This study searches 13 crystals of space group C2 for a formation energy of -0.4175 eV/atom within 0.1000 eV/atom. Each candidate is evaluated in turn with revPBE as implemented in SIESTA 5.4.2.

The mean nearest-neighbour distance of each candidate, known from earlier calculations, is listed below.

```
candidate,mean nearest-neighbour distance (Å)
TiSiO4,1.72
VCo2Ni2Mo,2.54
Si2CO6,1.51
Al8Ag2PtRu,2.65
Si3SnS8,2.20
Zr2HfO6,1.97
TiCdSi2O7,1.73
CdSi2SnO7,1.75
HfCdSi2O7,1.74
VCoNi3Mo,2.55
CdSi2GeO7,1.73
Al8Cu2PtRu,2.57
CdSi2PbO7,1.76
```

For crystals of space group C2, earlier data suggest that the formation energy is mostly higher where the mean nearest-neighbour distance is larger, which is used to direct the search.

The search starts with VCo2Ni2Mo, yielding -0.0588 eV/atom. Since the result lies above the target, the next candidate should have a smaller mean nearest-neighbour distance. The choice is Si3SnS8 (2.20 Å), giving -0.5157 eV/atom. The target is reproduced within the tolerance, and this crystal is accordingly selected.